AgOsS3 (R3c): adjusting biaxial strain in the (0001) plane to obtain a required mean nearest-neighbour distance

At which biaxial strain in the (0001) plane does the mean nearest-neighbour distance of AgOsS3 (R3c) reach 2.345 Å, within 0.002 Å? This is determined here through PBE calculations in GPAW 26.7.0. The runs were restricted to -2, -1, 0, +1 and +2 %, and no other settings can be evaluated.

At -2 %, the initial calculation yields 2.331 Å.

At this stage the result is too low. It is known that stretching a crystal usually moves its atoms apart. The search therefore moves to 0 %, where the value is 2.350 Å.

As -2 % and 0 % bracket the target, the search continues at -1 %, which lies between them. The value there is 2.339 Å.

The search ends without a suitable setting. Settings -1 % and 0 % are adjacent and bracket the target of 2.345 Å, but both results fall outside the tolerance. Of the two, 0 % comes closest, at 2.350 Å. A straight line between them would meet the target near -0.5 %.